Sought is the strain along [001] under uniaxial stress at which ReWMo2O12 (I4mm) has a volume per atom of 13.62 Å³, within 0.02 Å³. Calculations with PBEsol in SIESTA 5.4.2 are used. Results can be obtained at -1.2, 0, +1.2 and +2.4 % and at no intermediate or additional settings.

A first run is made at +2.4 %, giving 13.91 Å³.

It is known that stretching a crystal usually gives it more volume. With the current value too high, 0 % was therefore chosen next, and 13.71 Å³ was obtained.

A straight line through the last two runs reaches the target at about -1.1 %. The nearest available setting is -1.2 %, which gives 13.61 Å³.

Since the target is reached within the tolerance, the search is complete.